A value of the strain along [100] under uniaxial stress is looked for at which the volume per atom of Zr2Hf3N5 (C2/m) lies within 0.007 Å³ of 11.634 Å³. The calculations are done in VASP with r2SCAN. The choice of settings is limited, since a run can be set up only at -3, -2, -1 and 0 %.

First, the calculation is run at 0 %, giving 11.725 Å³.
A value that is too high has been obtained. As stretching a crystal usually gives it more volume, the next run is made at −1 %. This run yields 11.680 Å³.
By a linear estimate through the last two points, about −2.0 % would be needed. The run is therefore made at −2 %, the nearest available setting, and gives 11.631 Å³.
This meets the target: at −2 %, a value of 11.631 Å³ is obtained.